The target was a density of 9.975 g/cm³ for TaO2 (rutile), within 0.008 g/cm³, reached by varying the biaxial strain in the (001) plane. The calculations used PET-MAD-S 1.6 in UPET. Runs were possible only at -0.5, 0, +0.5 and +1 %.

Run 1 was made at 0 % and gave 10.098 g/cm³. The last value came out too high. As stretching a crystal usually lowers its density, the appropriate side was clear, and +1 % produced 9.977 g/cm³. This was close enough to 9.975 g/cm³ to end the search. In total it took two runs.